**Screening single layers for a chosen value of in-plane Young's modulus**

Which of the 11 single layers has an in-plane Young's modulus of 19 N/m, within 3 N/m? We calculate the in-plane Young's modulus of one candidate after another with vdW-DF-cx in SIESTA 5.4.2.

From earlier calculations, the mean nearest-neighbour distance of each candidate is already known, and the values are listed below.

| candidate | mean nearest-neighbour distance (Å) |
|---|---|
| GaTe | 2.58 |
| ScSbTe2Se | 2.86 |
| PbI2 | 3.24 |
| MoTeS | 2.54 |
| Sb | 2.86 |
| As | 2.52 |
| SnI2 | 3.20 |
| ReTeS | 2.52 |
| P | 2.25 |
| CaI2 | 3.13 |
| Bi | 3.01 |

Among single layers, a larger mean nearest-neighbour distance has mostly gone together with a lower in-plane Young's modulus in earlier results. This trend, which we apply only within single layers, guides our choice.

Beginning with MoTeS, we find an in-plane Young's modulus of 110 N/m. The value is too high. A larger mean nearest-neighbour distance should help, so we take SnI2, whose mean nearest-neighbour distance is 3.20 Å, and obtain 16 N/m. This is the crystal we were looking for, so the search ends here after two runs.